Looking for the strain along [100] under uniaxial stress that gives Nb6C5 (C2/m) a density of 7.416 g/cm³ (within 0.009 g/cm³). Using PET-OMat-S in UPET 0.3.1. The available settings are -2.4, -1.2, 0, +1.2 and +2.4 %. Nothing in between can be run.

Started at 0 %. Result: 7.502 g/cm³. So far the value is too high. We know that stretching a crystal usually lowers its density. That points to +2.4 %, which gives 7.411 g/cm³. That is within the tolerance. We stop here.